The aim is the biaxial strain in the (0001) plane that brings the maximum zone-centre phonon frequency without LO shift of WMoSe2S2 (P-6m2) to 454.95 cm⁻¹, within 0.50 cm⁻¹. Calculations with PBE+D3(BJ) in VASP 6.6.1 answer this. Calculations are available only at -1, -0.5, 0, +0.5 and +1 %.

At +0.5 %, the first run yields 452.41 cm⁻¹.

The value is too low. Since a single run gives no direction, a second run follows at 0 %, giving 455.01 cm⁻¹.

This is within tolerance of the target, and the search ends.